To determine the strain along [0001] under uniaxial stress at which WMoS4 (P-6m2) attains a density of 6.247 g/cm³, within 0.004 g/cm³, a series of r2SCAN+D3(BJ) calculations was carried out in VASP. Only the settings 0, +0.5, +1 and +1.5 % can be examined, as the runs are restricted to these values.

The value obtained at 0 %, the starting point, is 6.305 g/cm³. It is known that stretching a crystal usually lowers its density. As the result so far was too high, the search continued with +1 %, yielding 6.246 g/cm³. This lies within the tolerance, and the search ended there.